To find which of 12 crystals that contain silicon reaches a transverse speed of sound of 4.4 km/s, to within 0.1 km/s, the candidates go through PBEsol calculations in the unnamed code one at a time. The mean atomic masses of all candidates are known from the start:

| candidate | structure | mean atomic mass (u) |
|---|---|---|
| TiTa3Si2 | Fmm2 | 107.8 |
| TiNbSi2 | Immm | 49.2 |
| HfIrSi | P-62m | 132.9 |
| Si5GeN8 | I-4 | 23.2 |
| MoSiAs | P4/nmm | 66.3 |
| HfTiSi4 | F222 | 56.4 |
| SiGeSn2O8 | Cmmm | 38.8 |
| MgZnSi2Sb2As2 | C2 | 67.4 |
| TiWSiC | Pmm2 | 68.0 |
| PdRuSi2 | P4/mmm | 65.9 |
| Mg3ZnSiSnO8 | R3m | 29.5 |
| HfTiSi3Ge | C2 | 63.9 |

A pattern from earlier results for crystals that contain silicon helps here: those whose mean atomic mass is higher mostly have a transverse speed of sound that is lower.

First up is TiTa3Si2, which gives 3.4 km/s.

The result is too low. Aiming higher, we pick a candidate with a lower mean atomic mass, namely TiWSiC with 68.0 u, and obtain 3.0 km/s.

Here the rule of thumb fails: TiWSiC takes the result away from the target. Clearly the mean atomic mass is not the whole story, and the search goes on. Since the result is too low, the search turns to Si5GeN8, whose mean atomic mass is lower at 23.2 u. Its result is 5.9 km/s.

A straight-line estimate from the last two runs calls for a mean atomic mass of around 46.4 u. Next comes TiNbSi2, the nearest remaining candidate at 49.2 u, which gives 3.6 km/s.

A straight line through the last two results puts the target at a mean atomic mass of about 40.2 u. Of the crystals left, SiGeSn2O8 comes nearest, at 38.8 u, and gives 4.3 km/s.

This crystal meets the target, and the search stops here.